The question is at which pressure the change in volume per atom of TiRuBi2O6 (C2/m) reaches −7.5 %, within 0.3 %. I answered it with calculations using r2SCAN in VASP 6.6.1. Runs were only possible at 4, 8, 12 and 16 GPa, so the answer is limited to those points.

First try: 4 GPa, which gives −2.9 %.
With the first run at the end of the range already too high, the search could only move one way. Running 12 GPa gave −7.4 %.
That is within tolerance of the target, so the search stops here.